Selection of crystals of space group Pm by maximum atomic spin moment

This entry searches 11 crystals of space group Pm for a maximum atomic spin moment of 1.81 μB, allowing a deviation of 0.07 μB. Each candidate is calculated separately with PBEsol in VASP. The table below gives, for each candidate, the density of states near the Fermi level obtained in earlier calculations.

```
candidate   DOS within 0.2 eV of the Fermi level (states/eV per atom)
CoIr5Si2Ge                                                       0.78
Fe3NiCuPt                                                        0.89
Co5Pd3                                                           0.88
Fe3CoB4                                                          0.71
Fe4CoPd                                                          0.85
CoNiPdPt                                                         1.25
Co3Ni3Pt2                                                        1.14
Fe2CoPtB4                                                        0.52
Al2CoNi                                                          0.65
VPt4Si3                                                          0.60
Co2Pd5Pt                                                         1.08
```

The selection is guided by a trend found earlier for crystals of space group Pm: those with a higher density of states near the Fermi level tend to have a larger maximum atomic spin moment.

For Fe3NiCuPt, the first candidate, the calculation yields 2.61 μB.

The value lies above the target. The search therefore turns to Al2CoNi, whose density of states near the Fermi level of 0.65 states/eV per atom is lower, and obtains 0.49 μB.

Drawing a straight line through the last two points, one expects the target at a density of states near the Fermi level of roughly 0.80 states/eV per atom. CoIr5Si2Ge, with 0.78 states/eV per atom, lies nearest to this and yields 0.89 μB.

A higher density of states near the Fermi level is called for, as the last value was too low. For Co5Pd3, with a density of states near the Fermi level of 0.88 states/eV per atom, the calculation gives 1.82 μB.

Since this result is within the tolerance, the crystal in question is the one looked for.